At which pressure does the density of MgAuSn (half-Heusler) come to 8.70 g/cm³, within 0.03 g/cm³? Calculations with PBEsol in GPAW 26.7.0 answer this. The available settings are limited to 0, 1.5, 3, 4.5 and 6 GPa, and no runs are possible between or beyond them.

Starting at 4.5 GPa, the calculation gives 8.99 g/cm³.

With the result too high, the choice of the next setting follows from the fact that pressure raises the density. Running 1.5 GPa gives 8.70 g/cm³.

That is within the accepted range of the target, so the search finishes here.